# Screening of crystals of space group Pmm2 with respect to density of states near the Fermi level

Which of 14 crystals of space group Pmm2 has a density of states near the Fermi level of 0.37 states/eV per atom, within 0.04 states/eV per atom, was determined by calculating the density of states near the Fermi level of the candidates one by one with PBE in VASP 6.6.1.

The following table lists the candidates together with their volume per atom, taken from earlier calculations.

```
candidate    volume per atom (Å³)
HfTi3Si2Ge2                16.279
In5PdSn2                   25.310
RuWCN                      10.237
Co2NiRh                    11.870
NbVCN                      10.243
TiNbW2Si4                  15.267
Mn2CrCo                    10.769
Zn3In                      18.993
ZnSiSbP                    23.551
In4SbP2N                   25.621
NiCu2Ru                    12.284
CuPdSnBi                   21.541
NbW2MoC4                   10.762
HfTi2NbSi4                 15.748
```

The choice of the next candidate was based on earlier results for crystals of space group Pmm2, according to which a larger volume per atom is mostly accompanied by a lower density of states near the Fermi level.

The calculation for HfTi3Si2Ge2, chosen as the first candidate, yielded 0.52 states/eV per atom.

Since the value exceeded the target, Zn3In, with a larger volume per atom of 18.993 Å³, was calculated next, yielding 0.34 states/eV per atom.

Agreement within the tolerance was thereby obtained, and the search among the crystals was ended after two runs.